## Matching the effective hole mass to a target across crystals of space group Imm2

The goal is an effective hole mass of 2.22 mₑ, to within 0.04 mₑ, among 14 crystals of space group Imm2. Candidates are calculated one after another with PBE in Quantum ESPRESSO 7.5.

Previous calculations provide the minimum direct gap for each candidate, shown in the table.

| candidate | minimum direct gap (eV) |
|---|---|
| AlGa2AsP2 | 1.490 |
| ZnCd4Se5 | 0.524 |
| Zn7Te2Se2S3 | 0.879 |
| Ga2B3PN4 | 1.008 |
| Si3Ge3N8 | 2.103 |
| AlIn4P5 | 0.827 |
| Al3Ga2As3P2 | 1.376 |
| MgZn2TeS2 | 1.219 |
| Zn2CdTeS2 | 0.584 |
| HfAl2PbO6 | 3.417 |
| LuScTa2O8 | 3.539 |
| Al5P4N | 0.619 |
| ZnCd4Te5 | 0.611 |
| Al6GaAs6P | 1.430 |

In earlier results for crystals of space group Imm2, minimum direct gaps and effective hole masses mostly rise together: a larger minimum direct gap, a larger effective hole mass. The selection follows this trend.

Starting with HfAl2PbO6, the effective hole mass comes out at 1.27 mₑ.

The value falls short of the target, so the next candidate has a larger minimum direct gap. LuScTa2O8, at 3.539 eV, gives 2.22 mₑ.

This crystal matches the target value 2.22 mₑ, so the search stops after two runs.